**Selecting a crystal from crystals that contain tantalum by its effective electron mass**

This section asks which of 14 crystals that contain tantalum reaches an effective electron mass of 0.487 mₑ, to within 0.040 mₑ. Candidates are calculated one by one with LDA in the unnamed plane-wave code.

The candidates are listed below together with their band gap. Each value is taken from earlier calculations.

| candidate | structure | band gap (eV) |
|---|---|---|
| TaPb2BiO6 | Amm2 | 1.304 |
| Ca2TaBiO6 | I4/m | 2.342 |
| Sr2TaBiO6 | I4/m | 2.523 |
| Li2TaSbO6 | C2/m | 3.371 |
| Li2TaNbO6 | C2 | 3.696 |
| LuTaO4 | Pc | 3.583 |
| Ta3SbO10 | Pmm2 | 1.510 |
| LuTa2InO8 | P2 | 3.649 |
| CsRb2TaO8 | I-42m | 3.407 |
| RbLiTaNbO6 | R3m | 2.390 |
| KLiTaNbO6 | R3 | 2.837 |
| NaTaNbCuO6 | R3 | 0.868 |
| Cs2RbTaS8 | I-42m | 0.781 |
| TaPb2BiO6 | I4/m | 1.183 |

For crystals that contain tantalum, earlier results link band gap and effective electron mass. Those with a larger band gap mostly have a larger effective electron mass. This relation guides the choice. Ta3SbO10 is calculated first. The result is 0.615 mₑ. Since the result lies above the target, a crystal with a smaller band gap is taken next: TaPb2BiO6 (I4/m), at 1.183 eV, which gives 0.377 mₑ. Line through the last two results: band gap ≈ 1.334 eV. Nearest candidate left is TaPb2BiO6 (Amm2) at 1.304 eV. It gives 0.499 mₑ. With this result, the target of 0.487 mₑ is met within the tolerance. The crystal sought has thus been found.